Calculations with PBEsol+U in VASP are used to find the biaxial strain in the (0001) plane at which the strain normal to the plane of ZnSiN2 (P3m1) equals 0.479 % within 0.090 %. Only the settings -2, -1, +1 and +2 % are available for calculation, and no values in between can be run.

The search begins at +2 %, with a result of -0.878 %. It is known that a crystal that is stretched in a plane usually gets thinner across it. Because the current value is too low, the next run used +1 % and obtained -0.442 %. A linear estimate puts the target at roughly -1.1 %, so the next run is at -1 %, the closest setting. It gives 0.441 %. This is within the tolerance. The search is complete after three runs.